For AlGa3O6 (R3), I look for the biaxial strain in the (0001) plane at which the band gap comes to 3.263 eV, within 0.050 eV, using PBE in Quantum ESPRESSO. The available runs cover -3, -1.5, 0, +1.5 and +3 %, with nothing in between.

Starting at 0 %, I get a value of 3.030 eV. The value lies below the target. To find the direction, I add a run at -1.5 %, which gives 3.247 eV. This lies within the tolerance, so I stop the search.